Step by step: reaching a chosen lattice parameter c in AlInP2 (R3m) by changing the pressure

Our question is simple to state: what pressure brings the lattice parameter c of AlInP2 (R3m) to 19.578 Å, to within 0.008 Å? Calculations with PBEsol in VASP 6.6.1 will tell us. Runs are available at 0, 0.5, 1 and 2 GPa and at no other settings.

To begin, we try 2 GPa. The result is 19.501 Å. Our current value is too low. Because pressure usually shortens the lattice parameters, the next run uses 0.5 GPa, and the result is 19.620 Å.

A straight line through the last two runs reaches the target at about 1.03 GPa. The nearest available setting is 1 GPa, which gives 19.579 Å. This lies within the tolerance, so we are done.

The runs described so far are summarised below, in the order in which they were done.

```
pressure (GPa),c (Å)
2,19.501
0.5,19.620
1,19.579
```